We had 11 crystals of four elements and wanted one with an effective hole mass of 2.1 mₑ, give or take 0.1 mₑ. Each candidate took its own r2SCAN+rVV10 calculation in VASP 6.6.1, one after the other. The geometries came from an earlier relaxation with PBE. Here is the band gap for each candidate, as known from earlier calculations.

| candidate | band gap (eV) |
|---|---|
| TaPb2BiO6 (Amm2) | 1.988 |
| K4Ag2BiSb (Amm2) | 1.288 |
| AlInCu2O4 (P2/m) | 1.221 |
| NaCaLaI6 (P312) | 3.333 |
| Mg2GeSnO6 (R3) | 3.613 |
| Cs4Ag2BiSb (Amm2) | 1.199 |
| Mg2SiGeO6 (R3) | 5.089 |
| AlGaInN3 (Cm) | 1.526 |
| SrCd4PbO6 (Cmmm) | 0.571 |
| ZrTi3S6O2 (Amm2) | 0.338 |
| NbAlSn2O6 (P4/mmm) | 0.828 |

We relied on a trend from earlier results for crystals of four elements: a larger band gap mostly came with a larger effective hole mass. We started with Cs4Ag2BiSb, which gave 1.5 mₑ. The value was too low. Next came NaCaLaI6, a crystal with a larger band gap (3.333 eV), and it gave 0.9 mₑ. This time the rule of thumb failed. NaCaLaI6 took us further from the target, so the band gap was not all that counted. We kept going. Since the result was below the target, we moved to a larger band gap and took Mg2SiGeO6 (5.089 eV), which gave 2.2 mₑ. That matched 2.1 mₑ, which made this the crystal we had been after.